## Matching a target effective electron mass among crystals that contain nitrogen

We look for an effective electron mass of 0.301 mₑ, within 0.009 mₑ, among 16 crystals that contain nitrogen. Each candidate is calculated in turn with SCAN in VASP 6.6.1. All structures used here come from an earlier relaxation with PBEsol. The table below collects the minimum direct gap for every candidate, as found in earlier calculations.

```
candidate	structure	minimum direct gap (eV)
InBN2	P3m1	1.0
ScAl2In3N6	Cm	1.7
ScInN2	P4/mmm	1.4
Ge3N2O3	Cmc2_1	1.7
Al2GaN3	P3m1	3.4
ScAlGa2N4	P-42m	3.3
ScGaInN3	Imm2	1.7
ScAlN2	R-3m	1.9
Sc3InN4	I4/mmm	1.1
Sc3In2N5	R-3m	2.3
YScGaN3	P3m1	2.2
Al2GaBN4	P3m1	3.9
MgGeN2	P3m1	0.4
Y5InN6	C2/m	1.8
Al2Ga3InN6	P3m1	1.2
Lu3InN4	P4/mmm	0.9
```

Earlier results for crystals that contain nitrogen show that those with a larger minimum direct gap mostly have a larger effective electron mass. This guides the choice of the next candidate.

For Al2GaBN4, the first candidate, the result is 0.314 mₑ. Too high, so a smaller minimum direct gap is wanted next. Al2GaN3, with 3.4 eV, gives 0.297 mₑ. That matches the target 0.301 mₑ within the tolerance, and the search ends after two runs.